Si5Ge (P3m1): finding the strain along [0001] under uniaxial stress that gives a chosen minimum direct gap

Goal: find the strain along [0001] under uniaxial stress at which Si5Ge (P3m1) has a minimum direct gap of 0.77 eV (±0.02 eV). All runs used LDA in GPAW 26.7.0. Geometries come from an earlier relaxation with PBE. Runs are only available at -2, -1, 0, +1 and +2 %.

A first run at +2 % gives 1.14 eV. The value from the first run, at the edge of the available settings, is too high. That leaves one direction only, and +1 % gives 1.10 eV. Right direction, but not far enough, so next is 0 %: 1.06 eV.

Correct direction, too small a step. Next run at −1 %: 0.94 eV. A straight line through the last two runs reaches the target at about −2.4 %. The nearest available setting is −2 %, which gives 0.78 eV. That is close enough, so the search stops after five runs.